This search went through 11 crystals of three elements to find one with a volume per atom of 26.928 Å³, within 0.600 Å³, with the volume per atom obtained for each candidate in turn from PBEsol calculations in VASP. The known mean atomic mass of each candidate is given below.

| candidate | structure | mean atomic mass (u) |
|---|---|---|
| Nb2BS | P6_3/mmc | 57 |
| BaAlPt | P-6m2 | 120 |
| BaVO3 | cubic perovskite | 47 |
| FeNiSb | half-Heusler | 79 |
| TaAgW2 | Cmm2 | 164 |
| MnFeSn | P6_3/mmc | 76 |
| HfCdBi2 | R-3m | 177 |
| SrTiO3 | P3m1 | 37 |
| Be4SeS3 | P-43m | 26 |
| GeCO4 | Cc | 25 |
| FeCo4Ni3 | P3m1 | 58 |

We used a trend seen in earlier results for crystals of three elements: a higher mean atomic mass mostly went with a larger volume per atom. The first candidate was SrTiO3, whose volume per atom came out at 12.333 Å³. Since the value was too low, the next candidate had a higher mean atomic mass. This was HfCdBi2, with a mean atomic mass of 177 u, and it gave 26.954 Å³. This crystal met the requirement, and no further candidates were checked.